Which of 14 crystals of space group R-3 has a minimum direct gap of 6.3 eV, within 0.2 eV? Candidates are calculated one at a time with r2SCAN in GPAW 26.7.0. The structures were relaxed beforehand with PBEsol. Candidates and their known mean atomic mass:

\begin{tabular}{lr}
\hline
candidate & mean atomic mass (u) \\
\hline
K6InAuS4 & 56.2 \\
ZrAg2WO6 & 58.7 \\
Li8HfO6 & 22.0 \\
CsBrF6 & 40.9 \\
Al2O3 & 20.4 \\
MgTiB2O6 & 19.0 \\
CaZnC2O6 & 22.5 \\
ZnSnO3 & 46.4 \\
Na2WSnO6 & 44.5 \\
CsSbF6 & 46.1 \\
Sr2LaTaO6 & 59.1 \\
ScCu3S3 & 47.4 \\
CaCdC2O6 & 27.3 \\
Ba2TaBiO6 & 76.1 \\
\hline
\end{tabular}

In earlier results on crystals of space group R-3, mean atomic masses and minimum direct gaps mostly move in opposite directions, a higher mean atomic mass going with a smaller minimum direct gap. The search relies on this. Run 1: CsBrF6, giving 4.3 eV. Next, with a lower mean atomic mass: CaZnC2O6 (22.5 u), giving 5.6 eV. Too low. A candidate with a lower mean atomic mass is next, Al2O3 (20.4 u), which gives 6.8 eV. To lower the result, Li8HfO6 is tried, with a higher mean atomic mass of 22.0 u. It gives 6.3 eV. This is the crystal being looked for. The search ends after four runs.